For 15 crystals that contain lead, the question is which one has a net spin moment per atom of 0.50 μB, give or take 0.06 μB. The net spin moment per atom of each candidate is calculated in turn with PBEsol in VASP.

Listed below is the mean nearest-neighbour distance of the candidates, as found in earlier calculations.

```
candidate              mean nearest-neighbour distance (Å)
RuSnPb2O6 (I4/m)                                    2.1140
CrPb2TeSe2 (P3m1)                                   2.8043
CuPb2H4Cl2O4 (P4mm)                                 1.5032
TiTaPb2O6 (P4/mmm)                                  2.1293
Fe4Si3Pb (R3)                                       2.3334
ErZnPb (half-Heusler)                               2.8792
MnCdFePb (P4mm)                                     2.8129
Mn4Pb4As3P (Pmm2)                                   2.5579
Ti2SnPbO6 (Pmm2)                                    1.9723
CaRu2PbO6 (I-42m)                                   2.0684
VPbSeO2 (P4/mmm)                                    2.2311
V6GaPb (Pm-3)                                       2.3627
CaFePb2O4 (Pmmm)                                    2.1231
Mn4PbTe4Se (R3m)                                    2.6696
CrPb2 (P6_222)                                      3.1589
```

Within crystals that contain lead, earlier results point to a larger net spin moment per atom for those with a larger mean nearest-neighbour distance, in most cases. This serves as a guide in the search.

1. A first calculation for Ti2SnPbO6 yields a net spin moment per atom of 0.06 μB.
2. Since the value is below the target, a candidate with a larger mean nearest-neighbour distance is chosen: Fe4Si3Pb, at 2.3334 Å. Its result is 0.51 μB.

With this result, the search has found its crystal.